The question is which of 12 point defects in crystals that contain mercury reaches a change in volume per atom of 2.9 %, within 0.2 %. Candidates are calculated one after another using PET-OMat-S in UPET.

Known distance to the site's neighbours of the candidates, taken from earlier calculations:

```json
[
  {"candidate": "HgZnTe2", "crystal structure": "P3m1", "defect": "11.1% Ga", "mean distance to neighbours (Å)": 2.738},
  {"candidate": "CaHfCu7Hg3", "crystal structure": "Pm", "defect": "14.3% Ag", "mean distance to neighbours (Å)": 2.840},
  {"candidate": "Cd4HgTe5", "crystal structure": "R3m", "defect": "Sb-doped, cell of 30 atoms", "mean distance to neighbours (Å)": 3.020},
  {"candidate": "CuAgHgSiSe4", "crystal structure": "I-4", "defect": "Ga-doped, cell of 32 atoms", "mean distance to neighbours (Å)": 2.656},
  {"candidate": "HgTe", "crystal structure": "zinc blende", "defect": "25% Sb", "mean distance to neighbours (Å)": 2.790},
  {"candidate": "CdHg2Te3", "crystal structure": "P3m1", "defect": "As-doped, cell of 24 atoms", "mean distance to neighbours (Å)": 2.622},
  {"candidate": "Zn3CdHg2S6", "crystal structure": "P3m1", "defect": "B-doped, cell of 36 atoms", "mean distance to neighbours (Å)": 2.013},
  {"candidate": "Li4HgP2", "crystal structure": "R-3m", "defect": "Mg-doped, cell of 28 atoms", "mean distance to neighbours (Å)": 2.707},
  {"candidate": "Ag5HgSn2", "crystal structure": "Pm", "defect": "5% Pb", "mean distance to neighbours (Å)": 3.234},
  {"candidate": "Zn3CdHg2Se6", "crystal structure": "Cm", "defect": "16.7% Al", "mean distance to neighbours (Å)": 2.476},
  {"candidate": "Ag5Hg", "crystal structure": "P3m1", "defect": "10% Au", "mean distance to neighbours (Å)": 2.962},
  {"candidate": "KHgSb", "crystal structure": "P-6m2", "defect": "In-doped, cell of 24 atoms", "mean distance to neighbours (Å)": 2.842}
]
```

Guide for the choice: in earlier results for point defects in crystals that contain mercury, distance to the site's neighbours and change in volume per atom mostly rise together, a larger distance to the site's neighbours with a larger change in volume per atom.

Starting with HgZnTe2 with 11.1% Ga: 0.7 %.

To raise the result, the next crystal has a larger distance to the site's neighbours: Sb-doped Cd4HgTe5, at 3.020 Å. Its calculation gives 1.9 %.

That is below the target, so the next candidate should have a larger distance to the site's neighbours: Ag5HgSn2 with 5% Pb, whose distance to the site's neighbours is 3.234 Å. It gives 3.0 %.

Found after three runs: this crystal is within the tolerance of the target value.